HSE06 calculations in VASP are used to find the biaxial strain in the (001) plane at which SnPbO3 (Amm2) has a band gap of 3.220 eV, to within 0.020 eV. Before the calculations, each structure was relaxed using LDA. Only the settings -3.6, -2.4, -1.2 and 0 % are open for runs.

Initial setting 0 % gives 3.020 eV. The first run used a setting at one end of the available range, and its value came out too low. Only settings on one side remain, so the next run uses -1.2 %. It gives 3.104 eV. Drawing a straight line through the last two results gives about -2.9 %. -2.4 % is the nearest setting and yields 3.186 eV. Still short of the target. Going further, to -3.6 %, gives 3.264 eV. No setting meets the tolerance. The target of 3.220 eV lies between the results for -3.6 % and -2.4 %, two neighbouring settings, but neither is close enough. The closer one is -2.4 %, at 3.186 eV. A straight line between the two results reaches 3.220 eV at about -2.9 %.